The goal is a mean nearest-neighbour distance of 1.99 Å, to within 0.02 Å, among 12 crystals that contain nitrogen. Candidates are calculated one after another with LDA in CP2K 2026.2. The candidates and their known mean atomic mass:

```
candidate,mean atomic mass (u)
Y2Al5N7 (R-3m),29.34
SnH4N2F2 (C2/m),20.97
ScAl6Ga4InN12 (P1),32.03
InB5P3N3 (Amm2),25.32
YAl2InN4 (P-42m),39.21
AlIn3N4 (P-43m),53.43
AlGaAsN (P3m1),46.41
Al3GaIn2N6 (P31m),38.70
InB2N3 (C2/m),29.74
Al3GaIn2N6 (Cm),38.70
Ti2N2O (Cmc2_1),27.95
CdSe3N (C2/m),72.67
```

Among crystals that contain nitrogen, a higher mean atomic mass has mostly gone with a larger mean nearest-neighbour distance in earlier results, and the search uses this.

The first candidate is Al3GaIn2N6 (P31m), with a mean nearest-neighbour distance of 1.92 Å. Below the target. Next is YAl2InN4, whose mean atomic mass is higher at 39.21 u, with a result of 1.98 Å. That is the crystal sought. Search complete after two runs.